For CuPt (R-3m), the strain along [0001] under uniaxial stress giving a volume per atom of 13.863 Å³, within 0.010 Å³, was sought. The runs used PBE in VASP. Runs were available for -2, -1, 0, +1 and +2 %, and only for these.

The run at +2 % came first and yielded 14.151 Å³.

It is known that stretching a crystal usually gives it more volume. With the value too high, 0 % was chosen next and gave 13.998 Å³.

The straight line through the last two points crossed the target at about −1.8 %. At −2 %, the nearest setting, the result was 13.863 Å³.

The result lay within the tolerance of the target, so no further runs were made.